Among 10 crystals that contain tin, a crystal with a minimum direct gap of 1.92 eV ± 0.10 eV is sought. Candidates are calculated one after another using GPAW 26.7.0 at the PBE0@PBE level. Prior to these calculations, the structures had been relaxed using PBE.

The table below lists the candidates together with their mean atomic mass, which is available beforehand.

| candidate | structure | mean atomic mass (u) |
|---|---|---|
| Sr2ZrSnO6 | P4/mmm | 48 |
| SnO2 | P3_121 | 50 |
| SnC3O8 | P3m1 | 24 |
| Si5Sn3 | C2/c | 62 |
| Tl2CdSnTe4 | I-42m | 144 |
| GeSn2N4 | I-42d | 52 |
| Si2Sn | Imm2 | 58 |
| Mg2SiSnO6 | R3 | 29 |
| Al2GeSnO6 | R3 | 34 |
| Cd2SnO4 | spinel | 58 |

For crystals that contain tin, earlier results indicate that the minimum direct gap is mostly smaller where the mean atomic mass is higher. The candidates are chosen on this basis.

The search begins with Mg2SiSnO6, giving 5.88 eV. As the last result is too high, Tl2CdSnTe4, with a higher mean atomic mass (144 u), was calculated next and gave 1.66 eV. Being below the target, the result points to a lower mean atomic mass. For Si5Sn3 (mean atomic mass 62 u), the calculation gave 1.64 eV. Against the expected trend, Si5Sn3 moved the value further from the target. Factors other than the mean atomic mass therefore play a part, and the search goes on. As the last result is too low, Si2Sn, with a lower mean atomic mass (58 u), was calculated next and gave 1.86 eV. With this result inside the tolerance, the search among the crystals was concluded after four runs.